Out of 12 crystals that contain tantalum, which one has a formation energy of −0.658 eV/atom within 0.030 eV/atom? Candidates are calculated one at a time with PBEsol in the unnamed code to answer this. Here are the values of volume per atom for the candidates, all from earlier calculations:

| candidate | structure | volume per atom (Å³) |
|---|---|---|
| TiTa2C3 | P-3m1 | 10.617 |
| ZrTa5Si3C3 | Cm | 14.005 |
| TaAl2Co3 | Cm | 12.482 |
| ZrHfTa4Nb6N12 | Cm | 10.609 |
| Ta2Mo3 | R-3m | 16.159 |
| Ta4VC5 | R-3m | 10.530 |
| Ta5NbC6 | P-3m1 | 10.954 |
| Ta6Mo | C2/m | 17.276 |
| HfTaMoC3 | P3m1 | 11.036 |
| Ta2Zn3CdN6 | C2 | 11.894 |
| TiTaCN | P-6m2 | 10.521 |
| HfTa2Nb2C5 | Cm | 11.189 |

Earlier results for crystals that contain tantalum show that those with a larger volume per atom mostly have a higher formation energy, which helps guide the choice of the next candidate.

1. The search begins with Ta2Zn3CdN6, for which the formation energy is −0.398 eV/atom.
2. That is too high, so the next candidate should have a volume per atom that is smaller: Ta4VC5, with 10.530 Å³. It gives −0.633 eV/atom.

This is the crystal we were looking for, so the search stops here.